At which strain along [100] under uniaxial stress does the transverse strain of TiSn3Se4S4 (Cm) reach -0.775 %, within 0.080 %? This is answered by calculations with r2SCAN in VASP. Within this protocol, a run can be made at each of -3, -1.5, +1.5 and +3 %, and at no setting outside this list.

Starting at +1.5 %, the result is -0.382 %.

The present result is too high, and a crystal that is stretched in one direction usually shrinks across it. This points to +3 % as the next setting. There the value comes out at -0.723 %. That is within the tolerance, and no further run is needed.